# Searching crystals that contain hafnium for a chosen Young's modulus

Here we have 12 crystals that contain hafnium. We want one whose Young's modulus is 436.7 GPa, give or take 10.0 GPa. The runs use MACE-MPA-0 in MACE, one candidate at a time.

For each candidate, earlier calculations provide the volume per atom. The following table collects them.

| candidate | volume per atom (Å³) |
|---|---|
| Hf2TiC2N (P-3m1) | 11.510 |
| HfCo2Ge (P4/mmm) | 13.989 |
| ZrHfSn2O8 (Pmmm) | 12.850 |
| HfAg2PbO4 (P-3m1) | 16.227 |
| Hf3GeO8 (P2/m) | 11.991 |
| HfCoNiSi2 (Cmme) | 13.574 |
| HfNbC2 (Fd-3m) | 11.910 |
| BaSrHfSnO6 (P4/nmm) | 14.380 |
| Li5HfAs2N (P4/mmm) | 14.658 |
| LuZrHf2 (P-6m2) | 24.080 |
| Hf3NbO8 (P2/m) | 12.674 |
| BaSrHfTiO6 (Pmm2) | 13.770 |

The volume per atom helps us here. In earlier results for crystals that contain hafnium, crystals with a larger volume per atom mostly had a lower Young's modulus. The first candidate is Hf3NbO8. Its Young's modulus comes out as 231.6 GPa. Too low. We need a smaller volume per atom, so we take Hf2TiC2N (11.510 Å³). It gives 437.9 GPa. It is within the tolerance, so the search ends with this crystal.